Which biaxial strain in its plane gives LaBiS2O (single layer) an ionisation energy of 5.34 eV, to within 0.01 eV? We find out by calculating with PBE in Quantum ESPRESSO. The runs are limited to -1.6, -0.8, 0, +0.8 and +1.6 %, and nothing in between.

Running first at 0 %, we get 5.29 eV. That lands below the target. To see which way to go, we run a second time at -0.8 % and get 5.23 eV.

A straight line through the last two runs hits the target at about +0.67 %. The nearest setting we can use is +0.8 %, and it gives 5.34 eV. Close enough: the result sits within the tolerance, so the search ends here.